# Finding the biaxial strain in the (001) plane that sets the density of states near the Fermi level of Fe2CoNi (P4/mmm)

At which biaxial strain in the (001) plane does the density of states near the Fermi level of Fe2CoNi (P4/mmm) reach 1.155 states/eV per atom, within 0.006 states/eV per atom? We answer this with PBEsol calculations in VASP. We can only run the calculations at -2, -1, 0, +1 and +2 %.

We start at 0 %. The result is 1.191 states/eV per atom.

That is too high. We need a second point to see the trend and choose +1 %. The result is 1.155 states/eV per atom. The target is met at +1 %, with 1.155 states/eV per atom, after two runs.